# A search among crystals that contain tantalum for a chosen elastic constant C44

Goal: an elastic constant C44 of 128.23 GPa, to within 5.00 GPa. The candidates are 11 crystals that contain tantalum. PET-MAD-S 1.6 calculations in UPET 0.3.1 are run for one at a time.

Below is the formation energy of each candidate, taken from earlier calculations.

| candidate | structure | formation energy (eV/atom) |
|---|---|---|
| Ta2CS | P6_3/mmc | -0.8888 |
| TaVGe | P3m1 | 0.0722 |
| Ta2Nb3N5 | P-6m2 | -1.3663 |
| TaVRu2 | P4/mmm | -0.3300 |
| Zr3TaC4 | Pm-3m | -0.9693 |
| Ta3V3GaGe | R3 | -0.2337 |
| Ta8C5 | R-3m | -0.7170 |
| ZrTaN2 | P-6m2 | -1.6439 |
| Ta2NbW5 | I4/mmm | -0.0664 |
| Hf2TaC3 | P-3m1 | -1.0159 |
| Ti3TaC4 | Pm-3m | -1.0206 |

We can use a trend here. Earlier results for crystals that contain tantalum show that the elastic constant C44 is mostly lower where the formation energy is higher. This points to the next candidate. First up: TaVGe, with an elastic constant C44 of 73.94 GPa. The value is below the target. Next is TaVRu2, with a lower formation energy of -0.3300 eV/atom. It gives 47.14 GPa. TaVRu2 did not follow the trend. Its result lies further from the target. Clearly formation energy is only part of the picture. The search goes on. With the result too low, the next pick was Ti3TaC4, whose formation energy was lower at -1.0206 eV/atom. It gave 152.30 GPa. By a straight line through the last two points, the target needs a formation energy near -0.8625 eV/atom. Ta2CS is closest, at -0.8888 eV/atom, and gives 118.36 GPa. Linear estimate: formation energy near -0.9271 eV/atom. Of the remaining crystals, Zr3TaC4 is closest (-0.9693 eV/atom). The calculation gives 130.04 GPa. It meets the tolerance. This crystal is the answer, found after five runs.